Which of 10 crystals that contain sodium has a transverse speed of sound of 3.870 km/s, within 0.060 km/s? The transverse speed of sound is calculated with PET-MAD-S 1.6+D3(BJ) in UPET, one candidate at a time.

The mean nearest-neighbour distance of the candidates, from earlier calculations, is as follows.

| candidate | structure | mean nearest-neighbour distance (Å) |
|---|---|---|
| KNaSe | P4/nmm | 3.0556 |
| Na4SeS | Pmmn | 2.8117 |
| NaAgCl2 | P4/mmm | 2.7712 |
| Na2LiF3 | Immm | 2.1384 |
| NaIn2AgS4 | C2/m | 2.6727 |
| NaSbF4 | R-3m | 2.2723 |
| NaYF4 | R-3m | 2.2513 |
| NaAsF4 | R-3m | 2.1528 |
| NaLi2F3 | Immm | 2.0033 |
| Na8SeS3 | Pm-3m | 2.8100 |

In crystals that contain sodium, as earlier results show, the transverse speed of sound is mostly lower where the mean nearest-neighbour distance is larger. This points to which candidate to take. We begin with NaAsF4. Its transverse speed of sound comes out as 2.314 km/s. Too low. A smaller mean nearest-neighbour distance should help, so the next candidate is NaLi2F3, with a mean nearest-neighbour distance of 2.0033 Å. It gives 3.859 km/s. This meets the target: NaLi2F3 gives 3.859 km/s, close enough to 3.870 km/s.